This exercise finds the pressure giving Zr3HfO8 (P4/mmm) a mean nearest-neighbour distance of 2.1968 Å, within 0.0008 Å. All runs are r2SCAN calculations in the unnamed plane-wave code. Only the settings 0, 1.5, 3, 4.5 and 6 GPa are available for runs.

Starting at 0 GPa gives 2.1987 Å. It is known that pressure usually brings the atoms closer together. The value so far is too high, so the next run uses 1.5 GPa, with a result of 2.1945 Å. Between the neighbouring settings 0 GPa and 1.5 GPa the result passes the target of 2.1968 Å, yet neither falls within the tolerance. The closer one is 0 GPa, at 2.1987 Å. By linear interpolation the target would be reached at about 0.7 GPa.